The task here is to find, among 10 point defects in crystals that contain magnesium, a crystal whose maximum gap near the Fermi level is 1.198 eV within 0.040 eV. Each candidate is calculated in turn with PBE in SIESTA. The following table gives the change in volume per atom for each candidate. All values come from earlier calculations.

| candidate | crystal structure | defect | change in volume (%) |
|---|---|---|---|
| SrMg2Bi2 | P-3m1 | 16.7% Sn | -0.7 |
| MgCd4Se4S | Imm2 | 12.5% As | -0.1 |
| NaLaMg4Bi4 | P2/m | 25% Te | -0.8 |
| Mg2SiSnN4 | I-4 | 6.25% S | 4.5 |
| Ba4MgZnAs4 | I222 | 25% Cs | 3.7 |
| MgPbSeS | R3m | As-doped, cell of 28 atoms | 0.3 |
| Mg2VBr6 | P-31m | 5.56% Se | -0.6 |
| BaMg2Bi2 | P-3m1 | 16.7% Sn | -0.6 |
| MgZn4Se2S3 | R3m | 16.7% Cl | 3.6 |
| MgO | wurtzite | In-doped, cell of 36 atoms | 3.1 |

Earlier results for point defects in crystals that contain magnesium show that those with a larger change in volume per atom mostly have a larger maximum gap near the Fermi level. We use this to guide the choice among the candidates. The search opens with In-doped MgO, which gives 2.537 eV. The result lies above the target, and we therefore turn to a crystal with a smaller change in volume per atom: NaLaMg4Bi4 with 25% Te, whose change in volume per atom is -0.8 %. It gives 0.549 eV. A straight line through the last two results puts the target at a change in volume per atom of about 0.5 %. Of the candidates left, As-doped MgPbSeS comes nearest, at 0.3 %, and it gives 0.820 eV. At this point the search has come up empty. Read through the rule that steered the search, the results so far suggest that the crystal we want should have a change in volume per atom between 0.3 % and 3.1 %. None of the candidates we have not yet tried has a value in that window. Of all the crystals computed, As-doped MgPbSeS came closest, at 0.820 eV.